At which share of Pt replaced by Co does the lattice parameter c of FeNiPt2 (Pmm2) come to 4.5552 Å, within 0.0200 Å? This was determined from PET-OMat-S calculations in UPET. Only the settings 0, 25, 50, 75 and 100 % are accessible in the present set of runs.

Starting from 75 %, we obtain 4.4322 Å. A second run at 100 %, made because the first value was too low and the direction not yet known, yields 4.3023 Å.

The linear estimate from the last two runs is about 51 %. Choosing the nearest setting, 50 %, gives 4.5613 Å. No further settings were tried, as this value falls within the tolerance. The search thus required three runs.